# Dependence of the volume per atom of Si4Ge5Pb (I-4m2) on biaxial strain in the (001) plane

For Si4Ge5Pb (I-4m2), the biaxial strain in the (001) plane that gives a volume per atom of 22.80 Å³ within 0.04 Å³ is determined with PET-OMAD-S, using UPET. The available settings are limited to -2, -1, 0, +1 and +2 %.

At 0 %, a value of 23.00 Å³ is obtained in the first run. Because stretching a crystal usually gives it more volume, and the value so far is too high, the search was moved to -2 %. A value of 22.52 Å³ was found. A straight-line estimate through the last two points gives about -0.8 %. The nearest available setting is -1 %, and it yields 22.78 Å³. With this, 22.80 Å³ is reached within the tolerance, and no further setting is tried.